The aim was to find the biaxial strain in the (0001) plane that brings the mean nearest-neighbour distance of AlGaInN3 (P3m1) to 1.953 Å, within 0.001 Å. The calculations used PBE in VASP 6.6.1. The calculations are limited to -2.25, -1.5, -0.75 and 0 %.

We started at 0 % and obtained 1.967 Å. So far the result is too high. It is known that stretching a crystal usually moves its atoms apart. The search therefore moves to -0.75 %. There the value is 1.964 Å. The last run approached the target but did not reach it. The next run, further along at -1.5 %, yielded 1.958 Å. A linear estimate from the last two runs places the target near -2.12 %. We used the nearest available setting, -2.25 %, and obtained 1.953 Å. This meets the tolerance. In total, the search required four runs.